Searching crystals of space group R32 for a given band gap

I searched 15 crystals of space group R32 for a band gap of 4.90 eV, with a tolerance of 0.20 eV, calculating one candidate at a time with revTPSS in VASP 6.6.1. The crystal structures come from a prior PBEsol relaxation. The table below gives the known mean atomic mass of each candidate.

| candidate | mean atomic mass (u) |
|---|---|
| LaNi3B4O12 | 27.51 |
| NaLiBi2O6 | 54.39 |
| SrY2B2O7 | 33.25 |
| LaCo3B4O12 | 27.55 |
| Lu2YScO6 | 57.98 |
| Ni3Se2 | 66.80 |
| LaTi2BiO6 | 53.96 |
| ScAlO3 | 23.99 |
| LaLuAl2O6 | 46.38 |
| HfFe2PbO6 | 59.34 |
| SrTi2B2O7 | 26.41 |
| Al3GaO6 | 24.67 |
| AlGaO3 | 28.94 |
| KLiBi2O6 | 56.00 |
| KBe2BO3F2 | 17.10 |

Earlier results for crystals of space group R32 suggest that the band gap is mostly smaller when the mean atomic mass is higher. That guided my choice.

1. I began with Lu2YScO6. Its band gap comes out at 3.60 eV.
2. The value is too low, so LaLuAl2O6 is tried next for its lower mean atomic mass of 46.38 u. It gives 4.99 eV.

So this crystal is the answer, after two runs.